I looked for a crystal among 10 crystals of space group I4/mmm that contain selenium with a lattice parameter a of 4.28 Å, within 0.02 Å, calculating the lattice parameter a for one candidate at a time with rev-vdW-DF2 in VASP 6.6.1.

The following table lists the mean atomic mass of each candidate, which was known before the search.

```
candidate     mean atomic mass (u)
ZnCd2Se3                        88
Ti2Se2C                         53
Eu2ZnSe3                       101
InSe                            97
SnSe                            99
ZnSn2Se3                        90
Sr3Co2Se5Cl2                    71
Sc2SeO2                         40
ZnPb2Se3                       119
PbSe                           143
```

For crystals of space group I4/mmm that contain selenium, earlier calculations show that the lattice parameter a mostly rises with the mean atomic mass: a higher mean atomic mass usually comes with a larger lattice parameter a. This guided my choice.

The lattice parameter a of Eu2ZnSe3, the first candidate, is 4.14 Å. Because this is too low, I picked ZnPb2Se3 next, with a higher mean atomic mass (119 u). The calculation yields 4.28 Å. With this result, the crystal meets the target value 4.28 Å, and no further candidates were needed.